Finding the pressure that gives KFe2S6 (Fd-3m) the wanted maximum atomic spin moment

At which pressure does the maximum atomic spin moment of KFe2S6 (Fd-3m) reach 1.26 μB, within 0.03 μB? We answer this with PBE calculations in VASP. The workflow accepts only 0, 2, 4 and 8 GPa as settings, so the answer has to come from this list.

The first run, at 2 GPa, gives 1.63 μB.

The value is too high. With only one run we cannot tell the direction, so a second run at 4 GPa follows and gives 1.46 μB.

A straight line through the last two points meets the target at roughly 6.4 GPa. At 8 GPa, the nearest setting, we get 1.26 μB.

This lies within the tolerance, so the search stops here after three runs.